This search covers 16 crystals that contain copper and looks for an elastic constant C12 of 121.42 GPa within 4.00 GPa, using SevenNet-0 as implemented in SevenNet for one candidate after another.

The table below lists the volume per atom of each candidate, taken from earlier calculations.

| candidate | volume per atom (Å³) |
|---|---|
| NiCu2PbS4 (I-4) | 20.10 |
| Co3Ni3Cu2 (P4mm) | 11.13 |
| CuAg2Sn (P3m1) | 18.72 |
| ZnCuO2 (P-4m2) | 12.10 |
| LaCuO2 (P6_3/mmc) | 18.30 |
| AlCu (CsCl type) | 13.31 |
| CuSeCN (P6_3mc) | 19.85 |
| Al2NiCuPt (P3m1) | 14.83 |
| Fe2Co3Cu2Pt7 (P4mm) | 13.69 |
| CeCdCuO4 (I4mm) | 12.85 |
| Al2NiCu (P3m1) | 13.53 |
| Al5CuIr (P-6m2) | 15.14 |
| AlGaCu2Se4 (P-3m1) | 23.10 |
| CoCu6Ag (P4/mmm) | 12.55 |
| TiAl8CoCu2 (P422) | 15.07 |
| Al2CuPtRu2 (P4/mmm) | 13.82 |

Earlier results for crystals that contain copper show that those with a larger volume per atom mostly have a lower elastic constant C12. We use this to guide the choice among the candidates.

First up is CuSeCN, with a result of 21.64 GPa.

Below target, so we go to Co3Ni3Cu2, whose volume per atom is smaller at 11.13 Å³. Result: 144.75 GPa.

Fitting a straight line to the last two results gives an estimated volume per atom of 12.78 Å³. CeCdCuO4, at 12.85 Å³, is the best match left. It yields 146.58 GPa.

The result for CeCdCuO4 moved away from the target, against the rule of thumb, so the volume per atom is not all that counts. We carry on with the search. To bring the value down we choose a larger volume per atom: TiAl8CoCu2 has 15.07 Å³ and gives 109.76 GPa.

The linear estimate says a volume per atom of about 14.37 Å³. We pick Al2NiCuPt, whose volume per atom of 14.83 Å³ is the closest available, and obtain 123.36 GPa.

This is close enough to the target of 121.42 GPa, and the search ends with this crystal after five runs.